The aim is to find, among 10 crystals of four elements, a crystal whose bulk modulus is 47.99 GPa within 5.00 GPa. Each candidate is calculated in turn with LDA in SIESTA.

We list the formation energy of the candidates in the table below. The values are taken from earlier calculations.

```
candidate    structure  formation energy (eV/atom)
Li2TaNbO6          R-3                       -3.14
Na2Li2TeSe         R3m                       -1.07
SiPbBiSb           R3m                        0.24
ZnCdHgTe3         P3m1                       -0.17
InCdBiTe           R3m                       -0.08
MgCd2AsP          P3m1                       -0.22
Zr4CoIr3Sb4      P-43m                       -0.87
Sr2SiGeO6        Fm-3m                       -2.96
Al2Cu2TeS3          C2                       -0.77
Li6BrClO2       P4/mmm                       -2.10
```

Earlier results are available for crystals of four elements. They show that the bulk modulus mostly falls as the formation energy rises, so a higher formation energy points to a lower bulk modulus. This guides the selection.

The search starts with MgCd2AsP, which gives 69.55 GPa. The value lies above the target. The next choice is SiPbBiSb, with a higher formation energy of 0.24 eV/atom. It gives 45.06 GPa. The result agrees with the target of 47.99 GPa within the tolerance. This crystal is the one looked for.